### Density of Au (bcc) as a function of share of Au replaced by In

Calculations with r2SCAN in the unnamed plane-wave code determine the share of Au replaced by In at which the density of Au (bcc) comes to 11.4 g/cm³, within 0.6 g/cm³. Runs are available only at 0, 25, 50, 75 and 100 %.

A first calculation at 75 % yields 9.5 g/cm³.

Since the value is too low and its trend unknown, the next run goes to 50 % and gives 12.5 g/cm³.

Settings 50 % and 75 % are next to each other and their results enclose the target of 11.4 g/cm³. Neither is close enough. The closer of the two is 50 %, at 12.5 g/cm³. On a straight line between them, the target lies near 59 %.